## Search among crystals that contain cadmium for a target bulk modulus

Which of 11 crystals that contain cadmium has a bulk modulus of 120 GPa, within 4 GPa? Candidates are calculated one at a time with SevenNet-0 in SevenNet.

For each candidate, the mean nearest-neighbour distance has been calculated before. These values are summarised in the table that follows.

```
candidate,mean nearest-neighbour distance (Å)
Cd4HgO5 (I4/m),2.36
Zn4CdO5 (Cm),2.02
K2ZnCdF6 (P4/mmm),2.26
Cd2SiGeO6 (R3),1.91
ZnCd3TeSe3 (R3m),2.60
Mg2ZnCd3O6 (Cm),2.05
Mg3CdH6F2 (Amm2),1.93
In4CdSb4S (R3m),2.77
Zn2Cd2TeSe3 (P3m1),2.58
Mg2Zn3CdO6 (C2),2.01
Mg3Zn2CdSe3S3 (P31m),2.45
```

Among crystals that contain cadmium, a larger mean nearest-neighbour distance mostly goes with a lower bulk modulus. This is known from earlier results. We use it to choose the next candidate.

Starting with K2ZnCdF6, the result is 59 GPa. Since the value is too low, Cd2SiGeO6 is taken next for its smaller mean nearest-neighbour distance of 1.91 Å. The result is 152 GPa. From a straight line through the last two results, the target lies at a mean nearest-neighbour distance of about 2.03 Å. The next candidate is Zn4CdO5, with 2.02 Å. Its result is 122 GPa. The result agrees with the target of 120 GPa within the tolerance. This crystal is the one looked for.